Search for the biaxial strain in the (001) plane that gives TiO2 (I4_1/amd) a target in-plane stress

The question is at which biaxial strain in the (001) plane the in-plane stress of TiO2 (I4_1/amd) reaches −1.742 GPa, within 0.300 GPa. Calculations with CHGNet 0.3.0 in the chgnet package answer it. The set of accessible settings is limited to -1.5, -0.75, +0.75 and +1.5 %.

A first run at −1.5 % gives −3.459 GPa. The last result was too low. It follows from physics that more stretching needs more tensile stress. The search accordingly proceeds to +0.75 %. The run gives 1.723 GPa. A straight line through the last two runs reaches the target at about −0.75 %. The nearest available setting is −0.75 %. It gives −1.590 GPa. This matches the target of −1.742 GPa closely enough. The search ends.

The table that follows records each run of the procedure above in its order of execution.

| strain (%) | in-plane stress (GPa) |
|---|---|
| −1.5 | −3.459 |
| 0.75 | 1.723 |
| −0.75 | −1.590 |